The search looks among 11 crystals that contain germanium for one with a shear modulus of 78.0 GPa, within 4.0 GPa. Candidates are calculated one by one with LDA in Quantum ESPRESSO.

Earlier calculations provide the volume per atom of all candidates. They are listed here.

| candidate | structure | volume per atom (Å³) |
|---|---|---|
| LiAg2Ge | Heusler | 15.0 |
| HfMnIrGe | F-43m | 14.1 |
| Li2Al2SiGe | P-4m2 | 16.8 |
| ZrGeO4 | I-4m2 | 12.2 |
| SiGe | NiAs type | 17.3 |
| TiMnIrGe | F-43m | 12.8 |
| Mg2SiGeO6 | R3 | 9.0 |
| ZrMnIrGe | F-43m | 14.2 |
| LiAlGe | half-Heusler | 17.0 |
| Ca2SiGeO6 | Fm-3m | 9.5 |
| CaMgGe | half-Heusler | 24.1 |

For crystals that contain germanium, earlier results link the volume per atom to the shear modulus: where the volume per atom is larger, the shear modulus is mostly lower. The choice of candidates follows this. LiAlGe comes first and gives a shear modulus of 53.9 GPa. This is too low, so a crystal with a smaller volume per atom is next: HfMnIrGe, at 14.1 Å³. It gives 79.6 GPa. The search ends with this crystal, which meets the target of 78.0 GPa after two runs.